## Searching crystals of the Cu3Au type that contain platinum for a target Debye temperature

Using CHGNet 0.3.0 in the chgnet package, we calculate the Debye temperature of 8 crystals of the Cu3Au type that contain platinum one at a time until we find one that reaches 140 K within 2 K. The table below gives the volume per atom of every candidate, taken from earlier calculations.

```
candidate,volume per atom (Å³)
ZnPt3,15.22
Pt3Pb,17.65
MnPt3,15.23
Pt3Sn,16.76
Au3Pt,17.44
GaPt3,15.36
AlPt3,15.12
InPt3,16.62
```

Our choice is guided by earlier results for crystals of the Cu3Au type that contain platinum, in which a larger volume per atom mostly went along with a lower Debye temperature.

We start with ZnPt3, whose Debye temperature comes out as 174 K. Since the result is too high, InPt3 comes next. Its volume per atom of 16.62 Å³ is larger. The calculation gives 141 K. This crystal thus meets the target of 140 K within the tolerance, and the search is complete after two runs.